Screening crystals that contain carbon for a wanted minimum direct gap

Among 12 crystals that contain carbon, one with a minimum direct gap of 2.303 eV (tolerance 0.200 eV) is sought. Each candidate is calculated in turn with optB88-vdW in CP2K. The table gives the known mean atomic mass for every candidate.

```
candidate        mean atomic mass (u)
SrCN2 (R-3m)                     31.9
CO2 (C2/c)                       14.7
CaCN2 (R-3m)                     20.0
CdCN2 (R-3m)                     38.1
Ti2CO2 (I-4m2)                   27.9
NbAlC2 (P6_3mc)                  36.0
SiC (R-3m)                       20.0
MgCN2 (R-3m)                     16.1
SnC (wurtzite)                   65.4
TaAlC2 (P6_3mc)                  58.0
SiC3 (R3m)                       16.0
VAlC2 (P6_3mc)                   25.5
```

Earlier results for crystals that contain carbon show that those with a higher mean atomic mass mostly have a smaller minimum direct gap. This guides the choice.

Start with CO2: 6.843 eV. The result is too high. TaAlC2, with the higher mean atomic mass of 58.0 u, follows and gives 1.236 eV. The result is too low. CdCN2, with the lower mean atomic mass of 38.1 u, follows and gives 2.288 eV. The result meets 2.303 eV within the tolerance, and this crystal is the one looked for.